The density of CoNi2Cu (P2/m) should come to 9.110 g/cm³, within 0.030 g/cm³. The question is which biaxial strain in the (010) plane achieves this. Runs with EAM in LAMMPS are used to find out. Only -3.6, -2.4, -1.2 and 0 % can be used. Other settings are not available for runs.

At 0 %, the first calculation gives 8.916 g/cm³.

The value so far is too low. It is known that stretching a crystal usually lowers its density. The next setting is therefore -2.4 %. It gives 9.175 g/cm³.

Between -2.4 % and 0 %, the value passes the target. The run at -1.2 % splits that range. It yields 9.050 g/cm³.

No setting meets the target. Its value, 9.110 g/cm³, falls between the results for -2.4 % and -1.2 %. These two settings are neighbours. Both miss by more than the tolerance. -1.2 % comes closest, with 9.050 g/cm³. Linear interpolation puts the target at about -1.8 %.